Goal: the pressure where H6C12S4N2Cl2O (P-1)'s density comes to 2.32 g/cm³, within 0.02 g/cm³. Calculations are done with r2SCAN+D3(BJ) in the unnamed plane-wave code. The available settings are 0, 1.5, 3 and 6 GPa, and no others.

First run: 1.5 GPa. Result: 2.06 g/cm³.

So far the value is too low. Since pressure raises the density, we move to 3 GPa. The result is 2.17 g/cm³.

From the last two runs, a straight line puts the target at about 5.0 GPa. The nearest setting is 6 GPa. There we get 2.32 g/cm³.

This is within the tolerance. The search ends.